Which biaxial strain in the (0001) plane gives the wanted mean nearest-neighbour distance for MgZn2O3 (P3m1)

The mean nearest-neighbour distance of MgZn2O3 (P3m1) should come to 2.0105 Å, within 0.0020 Å. I searched for the biaxial strain in the (0001) plane that does this, using PBE in VASP 6.6.1. The calculations can only be done at -1.5, 0, +1.5 and +3 %, so those are the values to pick from.

I began with a run at 0 %. It came out at 1.9974 Å. We are too low at this point. It is known that stretching a crystal usually moves its atoms apart. That points to +3 %, which gives 2.0205 Å. A straight line through the two latest results hits the target near +1.7 %. The nearest setting is +1.5 %, and there the result was 2.0093 Å. This lies within the tolerance of the target. The search took three runs.